At which biaxial strain in its plane does the band gap of In6Se5S (single layer) come to 1.27 eV, within 0.02 eV? This is determined from PBE calculations carried out in VASP. The set of settings at which runs are possible is limited to -1, 0, +1 and +2 %.

The first run, at 0 %, gives 1.43 eV.
The value exceeds the target. Since one run does not indicate the direction of change, a second calculation is made at +1 %. It gives 1.27 eV.
With this result inside the tolerance, the search ends.